## Search over share of Ga replaced by Al for a target mean nearest-neighbour distance in GaAs (wurtzite)

Which share of Ga replaced by Al gives GaAs (wurtzite) a mean nearest-neighbour distance of 2.4623 Å, within 0.0040 Å? Runs with GFN1-xTB in tblite are used to find it. Runs are available only at 0, 16.7, 50, 83.3 and 100 %.

Starting at 50 %, the calculation gives 2.4347 Å. The value is below the target. The direction is not yet known. A second run at 83.3 % gives 2.4208 Å. The value moved away from the target. So the next run is at 0 %, in the other direction. It gives 2.4987 Å. Since the target is between the results at 0 % and 50 %, the next run is at 16.7 %. It gives 2.4643 Å. This value lies close enough to the target of 2.4623 Å. The search is complete.